# Setting the transverse strain of ZnO (zinc blende) by varying the strain along [110] under uniaxial stress

Sought: the strain along [110] under uniaxial stress that brings the transverse strain of ZnO (zinc blende) to -0.5 %, within 0.1 %. Each run uses r2SCAN in GPAW 26.7.0. The choice is limited to -2.4, -1.2, +1.2 and +2.4 %, since calculations are possible at these settings and at no others.

Starting at +2.4 %, the result is -0.9 %.

It is known that a crystal that is stretched in one direction usually shrinks across it. Because the current value is too low, the next run used +1.2 % and obtained -0.5 %.

Since the result is within the tolerance, the search ends.